At which biaxial strain in the (001) plane does In5BiSb4 (Imm2) attain a volume per atom of 37.641 Å³ (tolerance 0.040 Å³)? This is addressed with PET-OMat-S calculations performed in UPET. Calculations are available only at the following settings: -1.5, -0.75, 0, +0.75 and +1.5 %.

At 0 %, the initial calculation yields 37.247 Å³.

The current value is too low. Since stretching a crystal usually gives it more volume, the next run uses +1.5 % and gives 37.663 Å³.

This lies within the tolerance, and the search ends.

By interpolation, the setting for a value of exactly 37.641 Å³ is approximately +1.421 %.